# Screening crystals that contain phosphorus by minimum direct gap

15 crystals that contain phosphorus are candidates. Target minimum direct gap: 8.784 eV, within 0.100 eV. Each is calculated in turn with G0W0@PBE in ABINIT 10.8.3. Geometries come from an earlier relaxation with PBE. Mean atomic mass, already known, for each candidate:

```
candidate         mean atomic mass (u)
BP (zinc blende)                  20.9
Al2AsP (P3m1)                     40.0
Al2GaAs2P (P3m1)                  50.8
K2Na2PBr (P4mm)                   39.2
AlBPN (P3m1)                      20.7
AlIn2P3 (P3m1)                    58.3
GaP (wurtzite)                    50.3
AlPO4 (I-4)                       20.3
Al2SbP (P3m1)                     51.7
AlGa2P3 (P3m1)                    43.2
Ga3As2P (P3m1)                    65.0
AlGa2AsP2 (P3m1)                  50.5
Al3As2P (P3m1)                    43.6
NaLaPI (P4/mmm)                   79.9
SrMg2P2 (P-3m1)                   39.6
```

Among crystals that contain phosphorus, a higher mean atomic mass has mostly gone with a smaller minimum direct gap in earlier results. The choice follows this.

1. SrMg2P2 first: 2.975 eV.
2. The value lies below the target, and a candidate with a lower mean atomic mass is taken: AlPO4 (20.3 u), which gives 8.731 eV.

This is the crystal sought, found after two runs.